I have 12 crystals that contain beryllium to choose from and want one with a longitudinal speed of sound of 2.88 km/s, within 0.10 km/s. The longitudinal speed of sound is calculated with MACE-MPA-0 in MACE, candidate by candidate. As a guide, here is the known mean atomic mass of each candidate.

```
candidate,mean atomic mass (u)
CaBe6CdS8 (P-42m),28.94
Mg4BeSe5 (I-4),50.11
Zn3Be3TeSe5 (Cm),62.14
BeCdSnPbAs4 (I-4),93.38
Be3B2O6 (P4_2/mnm),13.15
BeFeCo2 (Heusler),45.68
BeNi (CsCl type),33.85
Be2GeSnBi4 (I-4),130.66
Mn2BeSeS2 (P3m1),43.66
BeHg2SeS2 (P3m1),92.21
Mg2ZnBeTe4 (R3m),79.18
Be3HgSeS3 (P3m1),50.35
```

Within crystals that contain beryllium, the earlier data show that a higher mean atomic mass usually means a lower longitudinal speed of sound. This guides which crystal I look at next.

The first candidate is Be3B2O6. Its longitudinal speed of sound comes out as 10.44 km/s. That is too high, so I turn to a crystal with a higher mean atomic mass: Be2GeSnBi4, whose mean atomic mass is 130.66 u. It gives 2.85 km/s. With this crystal I have found the one with 2.88 km/s, after two runs in all.